At which biaxial strain in the (001) plane does the minimum direct gap of GaP (zinc blende) reach 2.84 eV, within 0.02 eV? We answer this with HSE06@PBE calculations in GPAW 26.7.0. Before the calculations, the structures were relaxed using PBEsol. Runs can be performed at -1.6, -0.8, 0, +0.8 and +1.6 %, but not at any intermediate setting.

Our first run is at 0 % and gives 2.78 eV. Too low so far. To see which way to move, we add a run at -1.6 %, giving 2.88 eV. By a linear estimate the target lies near -0.96 %. The nearest setting we can use is -0.8 %, which gives 2.84 eV. This is within the tolerance, so the search ends here after three runs.